## Biaxial strain in the (111) plane needed for a given density of Mg3CdS4 (P-43m)

For Mg3CdS4 (P-43m), the biaxial strain in the (111) plane is adjusted until the density comes to 2.821 g/cm³, within 0.008 g/cm³. The density is calculated with PBEsol in SIESTA. Runs are available only at -4.5, -3, -1.5 and 0 %.

Starting at 0 %, the calculation gives 2.771 g/cm³. The last result was too low. The next setting was chosen on the side indicated by a known effect. That effect is that stretching a crystal usually lowers its density. With −1.5 %, the value is 2.819 g/cm³. This value lies close enough to the target of 2.821 g/cm³. The search is complete.